**Selecting from crystals that contain phosphorus by minimum direct gap**

We search 11 crystals that contain phosphorus for a minimum direct gap of 4.77 eV, within 0.09 eV, with one G0W0@HSE06 calculation in VASP per candidate. Prior to these calculations, the structures were relaxed with r2SCAN.

Known values of mean atomic mass for the candidates are given below.

<table>
<tr><th>candidate</th><th>structure</th><th>mean atomic mass (u)</th></tr>
<tr><td>Ge2PN3</td><td>P2_1</td><td>36.4</td></tr>
<tr><td>BP</td><td>zinc blende</td><td>20.9</td></tr>
<tr><td>Si2PN3</td><td>P2_1</td><td>21.5</td></tr>
<tr><td>AlGa2In2P5</td><td>R3m</td><td>55.1</td></tr>
<tr><td>AlGa3As3P</td><td>Pmm2</td><td>61.5</td></tr>
<tr><td>Ga2InAs2P</td><td>Imm2</td><td>72.5</td></tr>
<tr><td>Zn2Si2As3P</td><td>C2</td><td>55.3</td></tr>
<tr><td>In2CdGeP4</td><td>I-42m</td><td>67.3</td></tr>
<tr><td>AlGa2As2P</td><td>Imm2</td><td>57.9</td></tr>
<tr><td>Zn2Sn2As3P</td><td>C2</td><td>78.0</td></tr>
<tr><td>B3SbAsP</td><td>Cm</td><td>43.3</td></tr>
</table>

Earlier results for crystals that contain phosphorus show that those with a higher mean atomic mass mostly have a smaller minimum direct gap, which guides the choice.

B3SbAsP comes first and gives 1.81 eV. Being too low, the result calls for a lower mean atomic mass. Si2PN3, with 21.5 u, gives 3.76 eV. The value falls short of the target, so BP, with a lower mean atomic mass of 20.9 u, comes next and gives 4.72 eV. This result is within tolerance of the target, so this is the crystal sought.